This search finds the pressure that gives HgI (I4/mmm) a volume per atom of 34.45 Å³, within 0.20 Å³. Each run is a rev-vdW-DF2 calculation in Quantum ESPRESSO. Calculations are available only at 0, 0.5, 1 and 2 GPa.

Starting at 0 GPa, the value is 35.62 Å³. The value so far is too high. Since pressure lowers the volume per atom, the next run uses 0.5 GPa, which gives 34.57 Å³. This matches the target within the tolerance. The search ends here, after two runs.